Using PET-OMat-S in UPET, I went through 11 crystals that contain strontium one at a time to find one with an elastic constant C44 of 38.01 GPa, allowing 2.00 GPa. The mean nearest-neighbour distance of each candidate was already known from earlier calculations:

| candidate | mean nearest-neighbour distance (Å) |
|---|---|
| Sr2TaVO6 (P4/mmm) | 2.158 |
| Sr2VPtO6 (P4/mmm) | 2.118 |
| SrClF (P4/nmm) | 2.721 |
| Sr3GaN3 (P6_3/m) | 2.195 |
| SrMnNO2 (P4/mmm) | 2.109 |
| Sr2MnFeO6 (P4/mmm) | 2.099 |
| SrRu2SnO6 (Fm-3m) | 2.148 |
| SrHfBiSb5 (P4/mmm) | 3.256 |
| SrSi2Sn2 (P-3m1) | 2.850 |
| SrCoNO2 (P4/mmm) | 2.067 |
| Sr2FeTeO6 (Fm-3m) | 2.142 |

Among crystals that contain strontium, earlier results showed mean nearest-neighbour distance and elastic constant C44 mostly moving in opposite directions: a larger mean nearest-neighbour distance usually meant a lower elastic constant C44. This guided the choice.

The first candidate was Sr2TaVO6, and its elastic constant C44 came out as 80.73 GPa.

That was too high, so I took a crystal with a larger mean nearest-neighbour distance next: SrSi2Sn2, with a mean nearest-neighbour distance of 2.850 Å. It gave 31.85 GPa.

The last two points, on a straight line, pointed to a mean nearest-neighbour distance of about 2.763 Å. Among the remaining crystals, SrClF with 2.721 Å was closest. It gave 23.26 GPa.

The step to SrClF led away from the target, against expectation, so the mean nearest-neighbour distance did not tell the whole story. The search continued. Since the value was too low, I went for Sr3GaN3, with a smaller mean nearest-neighbour distance of 2.195 Å. It came out at 38.34 GPa.

That matched the target of 38.01 GPa within the tolerance, which made this crystal the answer.